### Finding the share of In replaced by Pd that gives In2Au (antifluorite) a target maximum zone-centre vibration frequency

This workflow looks for the share of In replaced by Pd that brings the maximum zone-centre vibration frequency of In2Au (antifluorite) to 145.4 cm⁻¹, with a tolerance of 2.0 cm⁻¹. The calculations use r2SCAN in the unnamed code. No run can be made at settings other than 0, 12.5, 50, 87.5 and 100 %.

At 12.5 %, the first calculation gives 157.3 cm⁻¹. This is above the target, and a single run does not show which way to move, so a second run is made at 87.5 %. It gives 190.6 cm⁻¹. Since the value moved further from the target, the direction is reversed and the next run is at 0 %. The result is 144.9 cm⁻¹. This result is within the tolerance, so the search ends here.